**Crystals of space group Pm-3m that contain carbon: looking for a given Young's modulus**

Using MACE-MPA-0 in MACE, we calculate the Young's modulus of candidates from a set of 17 crystals of space group Pm-3m that contain carbon, one at a time, until one lies within 20.0 GPa of 83.8 GPa.

Earlier calculations give the formation energy for each of the candidates, as listed below.

| candidate | formation energy (eV/atom) |
|---|---|
| GaFe3C | -0.0747 |
| HfTa3C4 | -0.7729 |
| Ta3WC4 | -0.4288 |
| Ti4C3N | -1.1084 |
| Nb4CN3 | -0.8058 |
| Hf4C3N | -1.2859 |
| Ti3TaC4 | -0.8639 |
| CdNi3C | 0.0326 |
| TaV3C4 | -0.4728 |
| Zr3TaC4 | -0.8280 |
| Ti3InC | -0.5523 |
| CaNi3C | -0.0527 |
| MgNi3C | -0.1591 |
| Ta4SiC3 | -0.1910 |
| Cu3HgC | 0.4357 |
| Hf3WC4 | -0.7224 |
| Zr4CN3 | -1.5829 |

We can use a trend from earlier results here. For crystals of space group Pm-3m that contain carbon, those with a higher formation energy mostly have a lower Young's modulus.

For CaNi3C, the first crystal we try, the result is 111.6 GPa. To bring the result down, we choose CdNi3C, whose formation energy of 0.0326 eV/atom is higher. Its result is 171.4 GPa. The result for CdNi3C breaks the rule of thumb, a reminder that the formation energy is not the only factor. The search continues. To bring the result down, we choose Cu3HgC, whose formation energy of 0.4357 eV/atom is higher. Its result is 87.7 GPa. This is the one we were looking for, found after three runs.